**Locating the strain along [1-100] under uniaxial stress at which Li5AgCl6 (P-3m1) attains a prescribed volume per atom**

The question here is at which strain along [1-100] under uniaxial stress the volume per atom of Li5AgCl6 (P-3m1) reaches 16.72 Å³, within 0.02 Å³, and calculations with PBEsol in VASP are used to answer it. It should be kept in mind that the available settings are restricted to -4.5, -3, -1.5 and 0 %, and no calculation can be performed between or beyond them.

The first run, at 0 %, gives 16.95 Å³.
It is known that stretching a crystal usually gives it more volume. With the current value too high, this fixes the side on which the search must continue, and the run with -3 % returned 16.71 Å³.
The value is within the tolerance, so the search stops at this point.